## KZnP (P6_3/mmc): setting the band gap by biaxial strain in the (0001) plane

Using CP2K 2026.2 with PBE+D4, we look for the biaxial strain in the (0001) plane at which the band gap of KZnP (P6_3/mmc) comes to 0.915 eV, to within 0.004 eV. At settings other than -1, 0, +1 and +2 %, no runs can be done.

A first calculation at 0 % returns 0.946 eV. That is too high, and one run does not show which way to go, so a second run follows at -1 %. It gives 0.952 eV. Wrong direction. Turning to the other side, a run at +1 % gives 0.913 eV. This falls within the tolerance, so the search for 0.915 eV ends with three runs.